**Finding a crystal with a target minimum direct gap among crystals that contain aluminium**

This search asks which of 8 crystals that contain aluminium reaches a minimum direct gap of 2.864 eV, with a tolerance of 0.080 eV. The calculations use PBE+D3(BJ) in VASP 6.6.1 and treat the candidates one by one. For each candidate we also know the formation energy from previous calculations. These values are collected in the following table.

| candidate | structure | formation energy (eV/atom) |
|---|---|---|
| GaAlN2 | P-4m2 | -1.02 |
| AlB3N4 | P-43m | -1.06 |
| AlGaIn2O6 | R3 | -2.04 |
| AlB5P2N4 | Amm2 | -0.38 |
| Al2AsNO8 | P222 | -1.27 |
| Al2SbAs | P-4m2 | -0.21 |
| Al3B5N8 | Imm2 | -0.76 |
| AlAsSe2S2 | P-4 | -0.37 |

A helpful pattern comes from earlier results for crystals that contain aluminium: when the formation energy is higher, the minimum direct gap is mostly smaller. We use this to decide where to look.

The first candidate is Al2SbAs, and the calculation gives a minimum direct gap of 0.707 eV. To bring the value up toward the target, we pick a crystal with a lower formation energy, namely Al2AsNO8 with -1.27 eV/atom. It yields 2.865 eV. Since this result falls within the tolerance, we have found the crystal that matches 2.864 eV, after two runs.